Target: a lattice parameter b of 11.8111 Å for Al5GaAs6 (Pmm2), within 0.0100 Å, reached by adjusting the pressure. Method: GFN1-xTB, in tblite. The possible settings for a run are limited to 0, 0.5, 1 and 2 GPa, so the answer has to be found among these values.

The first run, at 0 GPa, gives 11.9006 Å. Because pressure usually shortens the lattice parameters, a result that is too high tells us which side to search next. The protocol takes 1 GPa and obtains 11.8432 Å. Assuming a straight-line dependence through the last two runs, the target would be met at about 1.56 GPa. At 2 GPa, the nearest available setting, the result is 11.7895 Å. No available setting meets the target. The neighbouring settings 1 GPa and 2 GPa give results on either side of 11.8111 Å, yet both fall outside the tolerance. Of the two, 2 GPa comes closest at 11.7895 Å, and linear interpolation places the target at about 1.60 GPa.